Wanted is the pressure at which the minimum direct gap of Ga4PN3 (P-43m) comes to 0.688 eV, give or take 0.007 eV. The answer comes from calculations with r2SCANh in VASP. The structures were not relaxed with the method used here. They were relaxed with PBE first. The available settings are limited to 0, 5, 10 and 15 GPa.

The search begins at 0 GPa, which gives 0.621 eV.

At the extreme setting of the first run, the value is too low. This leaves settings on one side only. The search moves to 5 GPa. It gives 0.671 eV.

That moved toward the target but stopped short. A run further on, at 15 GPa, gives 0.731 eV.

A linear estimate from the last two runs puts the target at about 7.8 GPa. The closest setting on offer is 10 GPa. It gives 0.706 eV.

The results for 5 GPa and 10 GPa lie on either side of 0.688 eV. These are neighbouring settings. Neither falls within the tolerance. The closer result comes from 5 GPa: 0.671 eV. A straight line between them would reach 0.688 eV near 7.4 GPa.